## The longitudinal speed of sound of crystals that contain oxygen: a screening for a target value

The question is which of 10 crystals that contain oxygen has a longitudinal speed of sound of 6.1 km/s, to within 0.1 km/s. Candidates are calculated one after the other with GFN1-xTB in tblite 0.8.0. The table below lists the volume per atom for each candidate. These values come from earlier calculations.

```
candidate   structure  volume per atom (Å³)
TiRu3O8          C2/m                 10.18
YAl2Ga5O12         R3                 10.46
Ga4SnO8          C2/m                 11.53
Ga3InO6            R3                 11.06
MgGa4CdO8       F-43m                 11.58
ScGa3O6           R-3                 10.19
MgGa2O4           R3m                 10.82
MgGa4CdO8         R3m                 11.36
MgGa2O4        spinel                 11.03
Ga8GeSnO16        P-1                 11.53
```

Earlier results for crystals that contain oxygen show that the volume per atom and the longitudinal speed of sound mostly move in opposite directions. This trend guides the choice of candidates. The first candidate is Ga8GeSnO16. Its longitudinal speed of sound comes out as 5.6 km/s. The value falls short of the target, so the search moves to a smaller volume per atom. The next candidate, MgGa2O4 (R3m), has 10.82 Å³. It yields 5.9 km/s. A straight line through the last two results puts the target at a volume per atom of about 10.35 Å³. Of the remaining candidates, YAl2Ga5O12 comes nearest, with 10.46 Å³. It gives 5.5 km/s. For YAl2Ga5O12, the value moved the wrong way. The volume per atom alone does not determine the result. Further candidates are examined. Since the result is too low, a candidate with a smaller volume per atom is chosen. TiRu3O8 has a volume per atom of 10.18 Å³ and gives 6.0 km/s. This crystal meets the target of 6.1 km/s within the tolerance. Four runs were needed in total.